The question is which biaxial strain in its plane brings the ionisation energy of GeS (single layer) to 4.87 eV within 0.02 eV. I calculate this with PBE+D3(BJ) in VASP 6.6.1. The available settings are -0.75, 0, +0.75 and +1.5 %, and I have no runs between them.

My first run is at 0 % and yields 4.81 eV. This is below the target, and one run does not show which way to move. A second run at +0.75 % gives 4.91 eV. The search ends without a match. The target, 4.87 eV, falls between the results for the neighbouring settings 0 % and +0.75 %, and neither result is within the tolerance. My best run is +0.75 %, with 4.91 eV. A linear estimate between the two gives about +0.45 %.